Which biaxial strain in the (10-10) plane gives SiGe3 (R3m) a density of 4.51 g/cm³, within 0.01 g/cm³? To find out, we ran PBE calculations in GPAW at several settings. The available settings for this search are -3, -2, -1 and 0 %, so the answer has to be taken from these alone.

A first calculation at 0 % gives a value of 4.44 g/cm³. With the value too low, the choice of the next setting follows from the fact that stretching a crystal usually lowers its density. Accordingly, -2 % is tried next, and it yields 4.58 g/cm³.

Drawing a straight line through the two most recent points gives roughly -1.0 % for the target. The closest setting we can use is -1 %, and it yields 4.51 g/cm³. The result is close enough to the target of 4.51 g/cm³, and the search stops after three runs.